Searching crystals that contain caesium for a wanted band gap

Suppose we need a band gap of 5.4 eV, within 0.2 eV, and have 12 crystals that contain caesium to choose from. Using PBE in GPAW 26.7.0, we calculate the band gap of one candidate after another. The structures themselves were relaxed with LDA, not with the method used for the values.

Each candidate's mean atomic mass is already available:

\begin{tabular}{lr}
\hline
candidate & mean atomic mass (u) \\
\hline
CsPbBr3 (cubic perovskite) & 116 \\
Cs2Zn2B2AsP3O16 (P1) & 32 \\
Cs2TaNbO6 (P4/mmm) & 64 \\
Cs2Rb2WSeO6 (P3) & 66 \\
CsRb4 (C2/m) & 95 \\
CsNa5S6 (Amm2) & 37 \\
Cs2RbTaS8 (I-42m) & 66 \\
CsZnBP2O8 (P-1) & 31 \\
CsKCl2 (P4/mmm) & 61 \\
Cs2RbTaSe8 (I-42m) & 97 \\
CsPbBr3 (I4/mcm) & 116 \\
Cs2Zn2Sb2SeS5 (Cm) & 73 \\
\hline
\end{tabular}

Earlier results for crystals that contain caesium show that those with a higher mean atomic mass mostly have a smaller band gap. We use this to guide the choice. We start with CsPbBr3 (cubic perovskite). Its band gap comes out as 1.3 eV. This lies below the target. A crystal with a lower mean atomic mass comes next, namely CsNa5S6 (37 u), and the result is 0.8 eV. The result for CsNa5S6 moved away from the target, against the rule of thumb, so mean atomic mass is not all that counts. We continue the search. Since the value is too low, the next candidate has a lower mean atomic mass: CsZnBP2O8 with 31 u, giving 5.4 eV. That matches 5.4 eV closely enough, and we have found our crystal.